At which thickness of a film with (11-20) faces does the mean nearest-neighbour distance of CoIr (R-3m) reach 2.4587 Å, within 0.0020 Å? We answer this with LDA calculations in VASP 6.6.1. Calculations are available only at 5.2, 6.5, 7.8 and 9.2 Å.

A first calculation at 7.8 Å returns 2.4646 Å. Too high, but a single point leaves the direction open, so a second run follows at 6.5 Å. It yields 2.4586 Å. This lies within the tolerance, and the search ends after two runs.